The aim is to find the strain along [0001] under uniaxial stress at which Zn3Cd2Se2S3 (R3m) has a band gap of 1.57 eV, within 0.02 eV. Method: r2SCAN in VASP. The available settings are -3, -1.5, 0, +1.5 and +3 %, and no others can be run.

The search starts at 0 %, with a result of 1.75 eV. The value is above the target. With one run the direction is unknown, so a second run follows at +3 %. It gives 1.56 eV. This meets the target of 1.57 eV within the tolerance, and the search ends after two runs.